Among 14 point defects in crystals that contain selenium, the crystal with a change in volume per atom of 6.6 %, within 0.2 %, was searched for by calculating candidates individually with PBE+D3(BJ) in GPAW. The distance to the site's neighbours of each candidate, as obtained in earlier calculations, appears in the table below.

| candidate | crystal structure | defect | mean distance to neighbours (Å) |
|---|---|---|---|
| HfSnSeS3 | P3m1 | Cl-doped, cell of 24 atoms | 2.6585 |
| WMoTe2Se2 | P-6m2 | As-doped, cell of 24 atoms | 2.5484 |
| GaInSe2 | P-6m2 | Sn-doped, cell of 32 atoms | 2.6719 |
| Sn3Se5S | P3m1 | Sb-doped, cell of 36 atoms | 2.7606 |
| ReMo3Se4S4 | Pm | 25% Br | 2.8548 |
| W2Se3S | P3m1 | 25% Bi | 2.9714 |
| TaTeSe | R3m | 25% Bi | 2.9185 |
| Ga4Te2SeS | P3m1 | 6.25% Hg | 2.6163 |
| HfSnSe3S | P3m1 | 8.33% Br | 2.7992 |
| W3MoSe4S4 | P-6m2 | As-doped, cell of 36 atoms | 2.5353 |
| TiMoSeS3 | P3m1 | In-doped, cell of 24 atoms | 2.5743 |
| Nb2W2Se5S3 | P3m1 | 20% Cl | 2.5185 |
| Bi4Se3 | R-3m | Te-doped, +0.8% biaxial strain in the (0001) plane, cell of 28 atoms | 3.1670 |
| Ga4TeSe3 | P3m1 | Al-doped, cell of 32 atoms | 2.5711 |

The selection relied on a trend seen in earlier results for point defects in crystals that contain selenium, in which a larger distance to the site's neighbours usually accompanies a larger change in volume per atom. For the first candidate, As-doped W3MoSe4S4, the calculation gave -0.5 %. With the result below the target, the search moved to W2Se3S with 25% Bi, whose distance to the site's neighbours is larger at 2.9714 Å, and obtained 6.7 %. This crystal thus satisfies the target of 6.6 % and concludes the search.